Finding a crystal with a target elastic constant C33 among crystals that contain bromine

Among 9 crystals that contain bromine, I look for an elastic constant C33 of 45.9 GPa within 2.0 GPa. Each candidate is calculated in turn with PET-MAD-S 1.6+D3(BJ) in UPET. The formation energy of each candidate is known from earlier calculations and is listed in the table below.

```
candidate	formation energy (eV/atom)
MgPb2Br6 (P-31m)	-1.402
CuAgBrCl (P3m1)	-0.510
MoAsBr (R3m)	-0.360
Zn2PBr (R3m)	-0.551
ZnCdAsBr (R3m)	-0.419
ZnCd3Br2Cl6 (P3m1)	-1.351
Zn2PBr (P3m1)	-0.545
Zn3CdBr2Cl6 (P3m1)	-1.333
MgSn2Br6 (P-31m)	-1.236
```

For crystals that contain bromine, earlier results indicate that the elastic constant C33 is mostly higher where the formation energy is higher. This guides my choice.

1. I start with Zn2PBr (R3m), whose elastic constant C33 comes out as 55.0 GPa.
2. The result exceeds the target. I therefore choose MgSn2Br6, whose formation energy is lower at -1.236 eV/atom, and obtain 45.0 GPa.

This crystal matches the target of 45.9 GPa within the tolerance, so it is the one I was looking for. The search took two runs.